**Finding the biaxial strain in its plane at which Ge2SeS (single layer) reached the minimum direct gap we wanted**

We wanted to find the biaxial strain in its plane at which Ge2SeS (single layer) had a minimum direct gap of 1.134 eV, give or take 0.020 eV. For that we ran PBEsol in VASP 6.6.1. Only the settings -2, -1, 0, +1 and +2 % are admissible for the calculations.

The first run, at 0 %, gave 1.071 eV. Since the result was too low and one run said nothing about the direction, the next run went at +1 %. It came out at 1.146 eV. That was within the tolerance, so we stopped there.